Exercise: screening niobium-doped crystals that contain carbon for a chosen change in volume per atom

Using PBE in Quantum ESPRESSO, I calculate the change in volume per atom of 9 niobium-doped crystals that contain carbon one by one until one comes to 0.5 %, within 0.1 %. Here is the distance to the site's neighbours of each candidate, as known from previous calculations.

\begin{tabular}{lrrr}
\hline
candidate & crystal structure & defect & mean distance to neighbours (Å) \\
\hline
TaSiC2 & P3m1 & Nb-doped, +1.5\% biaxial strain in the (0001) plane, cell of 32 atoms & 2.101 \\
ZrTi2VC4 & Pmmm & Nb-doped, cell of 32 atoms & 2.196 \\
HfWCN & P3m1 & Nb-doped, cell of 36 atoms & 2.313 \\
ZrTaC2 & P4/mmm & Nb-doped, cell of 32 atoms & 2.310 \\
TiTa3C4 & Pm-3m & Nb-doped, cell of 32 atoms & 2.258 \\
Zr2Hf3C5 & R-3m & Nb-doped, cell of 30 atoms & 2.287 \\
CrC & rock salt & Nb-doped, cell of 32 atoms & 2.142 \\
ZrHfCN & R3m & Nb-doped, cell of 28 atoms & 2.301 \\
TiSiC2 & P3m1 & Nb-doped, cell of 36 atoms & 2.055 \\
\hline
\end{tabular}

For niobium-doped crystals that contain carbon, a larger distance to the site's neighbours has mostly gone with a smaller change in volume per atom in earlier results, and this guides my choice. I begin the search with Nb-doped TaSiC2 and obtain 0.0 %. I need a higher value, so I go to a crystal with a smaller distance to the site's neighbours. For Nb-doped TiSiC2, with 2.055 Å, I get 0.6 %. This is the crystal I was after, which ends the search.